Among 13 crystals of space group Immm, you look for a bulk modulus of 76 GPa, with a tolerance of 7 GPa. The calculations run one by one in LAMMPS 22 Jul 2025 with rigid-ion Morse.

The table below lists the volume per atom of each candidate, taken from earlier calculations.

```
candidate   volume per atom (Å³)
Ca2ZnO3                   12.180
SrCa2O3                   15.864
TiSi2GeO8                  9.117
Zr2GeSnO8                 11.722
SrZn2O3                   12.075
Zr3GeO8                   11.968
SiSn3O8                   11.055
Ti2SiGeO8                  9.657
TiSiSn2O8                 10.640
SiGeSn6O16                11.138
Ti2GeSnO8                 10.577
BaSr4O5                   17.768
Mg2NiO3                    9.413
```

Among crystals of space group Immm, those with a larger volume per atom mostly have a lower bulk modulus in earlier results, and this guides our choice.

The first candidate is Ca2ZnO3, and its bulk modulus comes out as 128 GPa. To bring the value down, you take SrCa2O3, with a larger volume per atom (15.864 Å³), and obtain 77 GPa. That matches the target of 76 GPa, and the search ends after two runs.